We look for the biaxial strain in the (0001) plane that brings the volume per atom of RbYS2 (R-3m) to 25.3 Å³ within 0.1 Å³, calculating with PBEsol in GPAW 26.7.0. Calculations are available only at the following settings: -3, -2, -1 and 0 %.

At 0 %, the starting point, the calculation gives 26.4 Å³. The value so far is too high. Since stretching a crystal usually gives it more volume, the next run moves to -2 %, which gives 25.7 Å³. From the last two results a linear estimate of -3.1 % follows. The nearest available setting to this is -3 %, which gives 25.3 Å³. The result lies close enough to the target of 25.3 Å³, and the search stops after three runs.